The task: find, among 9 crystals that contain phosphorus, one with a band gap of 0.427 eV, to within 0.080 eV. Each candidate is calculated separately with HSE06 in VASP. Before these calculations, the structures had been relaxed with r2SCAN.

We already have the mean atomic mass for all candidates. They are listed here.

| candidate | structure | mean atomic mass (u) |
|---|---|---|
| Al8Sb3As3P2 | P3m1 | 54.24 |
| NaSrP | half-Heusler | 47.19 |
| In4BiSbP2 | Pmm2 | 106.50 |
| GaIn4Sb4P | Cm | 104.70 |
| CdPbAsP | I2_12_12_1 | 106.38 |
| GaIn2Sb2P | I-4m2 | 95.64 |
| AlSiP | R3m | 28.68 |
| AlIn3As2P2 | P1 | 72.90 |
| AlGa2In2P5 | Imm2 | 55.09 |

Among crystals that contain phosphorus, earlier results link mean atomic mass and band gap: those with a higher mean atomic mass mostly have a smaller band gap. This helps us pick. We calculate Al8Sb3As3P2 first. It gives 0.887 eV. Since the result is too high, we choose a crystal with a higher mean atomic mass. This is AlIn3As2P2, at 72.90 u. Its result is 1.471 eV. This is further from the target, not closer. So mean atomic mass does not explain everything. The search continues after AlIn3As2P2. Since the result is too high, we choose a crystal with a higher mean atomic mass. This is In4BiSbP2, at 106.50 u. Its result is 0.000 eV. A straight line through the last two results reaches the target at a mean atomic mass near 96.75 u. The closest candidate still left is GaIn2Sb2P (95.64 u), which gives 0.354 eV. This crystal meets the target of 0.427 eV. The search ends after four runs.